**Searching among crystals of space group R-3m that contain sulfur for a given maximum zone-centre phonon frequency without LO shift**

The task is to find which of 12 crystals of space group R-3m that contain sulfur has a maximum zone-centre phonon frequency without LO shift of 127.47 cm⁻¹, within 10.00 cm⁻¹. The maximum zone-centre phonon frequency without LO shift is calculated with PET-MAD-S 1.6 in UPET, one candidate at a time. The following table gives, for each candidate, the mean nearest-neighbour distance obtained in earlier calculations.

| candidate | mean nearest-neighbour distance (Å) |
|---|---|
| Hf3PtS8 | 2.4781 |
| Tl2CS | 2.6129 |
| Ge2Sn2Se3S | 2.8661 |
| BaAu4S6 | 2.4888 |
| ZnPbS2 | 2.6812 |
| Al2CS | 2.1999 |
| Ga2CS | 2.2766 |
| MgAu4S6 | 2.4319 |
| In2CS | 2.4834 |
| In2TeS | 2.9273 |
| Mg2SeS | 2.6632 |
| MgPbS2 | 2.7400 |

The choice is guided by what earlier results show for crystals of space group R-3m that contain sulfur: a larger mean nearest-neighbour distance usually comes with a lower maximum zone-centre phonon frequency without LO shift. Starting with ZnPbS2, we find a maximum zone-centre phonon frequency without LO shift of 277.54 cm⁻¹. Since the value is too high, the next candidate is In2TeS, with a larger mean nearest-neighbour distance of 2.9273 Å. Its result is 133.65 cm⁻¹. Since the result is within the tolerance, the search has found its crystal.